Screening crystals of space group P4/mmm by density of states near the Fermi level

The question: which of 10 crystals of space group P4/mmm has a density of states near the Fermi level of 0.7 states/eV per atom, within 0.1 states/eV per atom? The density of states near the Fermi level is calculated with r2SCAN in the unnamed code, for one candidate at a time. Earlier calculations give the mean nearest-neighbour distance of each candidate. They are listed below.

| candidate | mean nearest-neighbour distance (Å) |
|---|---|
| Fe5Ni4Pt | 2.51 |
| GaPd5P | 2.51 |
| ScHfCu2 | 2.78 |
| HfTa3C4 | 2.24 |
| Hf2SiC | 2.50 |
| La2MgTlAg4 | 3.12 |
| Y2ZnPt | 3.03 |
| ZrHfSiGe | 2.70 |
| W5Mo3 | 2.74 |
| Sc2GaCo | 2.79 |

We use a rule from earlier results for crystals of space group P4/mmm. A larger mean nearest-neighbour distance usually comes with a higher density of states near the Fermi level. This guides the choice.

Y2ZnPt comes first. Its density of states near the Fermi level is 0.5 states/eV per atom.

That is too low. So we pick a crystal with a larger mean nearest-neighbour distance: La2MgTlAg4, whose mean nearest-neighbour distance is 3.12 Å. It gives 0.7 states/eV per atom.

So this crystal is the one sought. We stop here.